Using r2SCAN in the unnamed plane-wave code, we calculated the maximum gap near the Fermi level of one candidate at a time, looking among 9 point defects in crystals that contain silicon for a value of 0.448 eV within 0.060 eV. Earlier calculations had given the distance to the site's neighbours for every candidate. These values are collected in the following table.

| candidate | crystal structure | defect | mean distance to neighbours (Å) |
|---|---|---|---|
| CdCuAgSiTe4 | I-4 | Au-doped, cell of 40 atoms | 2.755 |
| SiSn | zinc blende | Sb-doped, cell of 32 atoms | 2.641 |
| CdCu2SiS4 | Pmn2_1 | Zn-doped, cell of 32 atoms | 2.375 |
| HfSi2N4 | Cc | 12.5% O | 1.735 |
| Th2SiGeO8 | I-4m2 | Al-doped, cell of 48 atoms | 1.764 |
| GaCuSiO4 | Cc | Pb-doped, cell of 42 atoms | 2.368 |
| SiC | P6_3mc | 6.25% As | 2.222 |
| MoSiSn | P3_212 | In-doped, cell of 27 atoms | 2.813 |
| Zn4SiSnO8 | F-43m | H-doped, cell of 56 atoms | 1.496 |

The choice was guided by earlier results for point defects in crystals that contain silicon: among them, a larger distance to the site's neighbours mostly came with a smaller maximum gap near the Fermi level.

1. A first run was made for H-doped Zn4SiSnO8, giving 2.043 eV.
2. The last value exceeded the target, so SiC with 6.25% As, with its larger distance to the site's neighbours of 2.222 Å, was calculated next, giving 0.463 eV.

The value was close enough to 0.448 eV, and the search stopped with this crystal.